Task: find the biaxial strain in its plane at which Al2BN3 (single layer) has an electron affinity of 2.132 eV ± 0.020 eV, using PBE in GPAW 26.7.0. You can run the calculation at -2, -1, 0, +1 and +2 %, but at no other setting.

We start at 0 % and obtain 2.096 eV.

The value falls short of the target. To find the direction, a second run is made at +2 %. It gives 2.257 eV.

The results at 0 % and +2 % lie on either side of the target. The intermediate setting +1 % gives 2.172 eV.

Neither 0 % nor +1 %, two neighbouring settings, gives a result within the tolerance, although 2.132 eV lies between their results. 0 % comes closest with 2.096 eV. The interpolated setting is about +0.5 %.